Goal: find among 9 crystals that contain ruthenium a crystal whose maximum zone-centre phonon frequency without LO shift is 219.3 cm⁻¹, within 20.0 cm⁻¹. Each candidate was calculated separately with PBE in VASP 6.6.1.

The table below lists the volume per atom of each candidate, taken from earlier calculations.

```
candidate	volume per atom (Å³)
GaRu2P (P2_1)	14.0
TaRu (CsCl type)	16.0
IrRu (CsCl type)	14.7
LiZn2Ru (Heusler)	13.7
Ta2RuRe (Heusler)	16.2
TiNbRu2 (Heusler)	15.3
RuO2 (rutile)	10.6
IrRu3O8 (Cmmm)	10.7
ZrRu (CsCl type)	17.5
```

Earlier results for crystals that contain ruthenium showed that those with a larger volume per atom mostly have a lower maximum zone-centre phonon frequency without LO shift. This guided the choice of candidates.

For IrRu3O8, the first candidate, the result was 687.3 cm⁻¹. Too high. The next candidate, TaRu, had a larger volume per atom of 16.0 Å³ and came out at 136.3 cm⁻¹. A straight line through the last two results put the target at a volume per atom of about 15.2 Å³. The nearest remaining candidate was TiNbRu2 (15.3 Å³), which gave 210.3 cm⁻¹. This was the crystal we were looking for, so the search ended after three runs.